The aim is to find the biaxial strain in the (0001) plane at which Pd2TeSe (P-6m2) has a density of 8.58 g/cm³, to within 0.01 g/cm³. Calculations use PET-MAD-S 1.6 in UPET. Only the settings -2, -1, 0, +1 and +2 % can be computed, and the search is restricted to them.

The search begins at −2 %, which gives 8.68 g/cm³.
So far the result is too high. It is known that stretching a crystal usually lowers its density. This points to 0 % as the next setting, which yields 8.58 g/cm³.
The result is close enough to 8.58 g/cm³, and no further runs are needed.